Among 9 crystals that contain bismuth, the aim is to find a crystal with a band gap of 0.26 eV, within 0.01 eV. Each candidate is calculated in turn, using rVV10 in Quantum ESPRESSO 7.5. The structures used here were relaxed beforehand with rev-vdW-DF2, a separate method from the one used for the properties. The following table lists the known mean atomic mass of each candidate.

\begin{tabular}{lr}
\hline
candidate & mean atomic mass (u) \\
\hline
SnBiSbTe4 (R3m) & 137.12 \\
Ge2BiAsTe5 (P3m1) & 118.57 \\
Ge2BiSbS5 (P3m1) & 70.70 \\
GeBi2Sb2Te7 (P3m1) & 135.61 \\
GeBiSbTe4 (R3m) & 130.54 \\
SiPbBiSb (R3m) & 141.51 \\
PbBi2Se4 (R-3m) & 134.43 \\
Ge2BiSbTe5 (P3m1) & 123.78 \\
Ge2BiSbSe5 (P3m1) & 96.76 \\
\hline
\end{tabular}

Earlier results for crystals that contain bismuth indicate that a higher mean atomic mass mostly goes with a smaller band gap, and the workflow uses this to choose among the candidates. The first candidate is GeBiSbTe4, whose band gap comes out as 0.30 eV. This is too high, so the next candidate should have a higher mean atomic mass. The choice is SnBiSbTe4, whose mean atomic mass is 137.12 u, and it gives 0.20 eV. From the last two points, a linear estimate suggests a mean atomic mass of roughly 133.17 u. The candidate nearest to this is PbBi2Se4, with 134.43 u, and its result is 0.26 eV. This crystal satisfies the target within the tolerance, which ends the search after three runs.